**The strain along [0001] under uniaxial stress at which Co2Ni2CuPd (P3m1) attains a given uniaxial stress**

To determine the strain along [0001] under uniaxial stress at which Co2Ni2CuPd (P3m1) attains a uniaxial stress of 5.13 GPa, within 0.50 GPa, a series of PBE calculations was carried out in VASP 6.6.1. Calculations are available only at -2, -1, +1 and +2 %, so the search is confined to these settings.

The first calculation, at -1 %, gives -2.72 GPa. Because more stretching needs more tensile stress, a result that is too low points to the side of the range where +2 % lies, and the run at that setting gave 5.25 GPa.

This is close enough to the target of 5.13 GPa, and the search ended after two runs. Interpolated between the runs, the setting for exactly 5.13 GPa lies at about +1.95 %.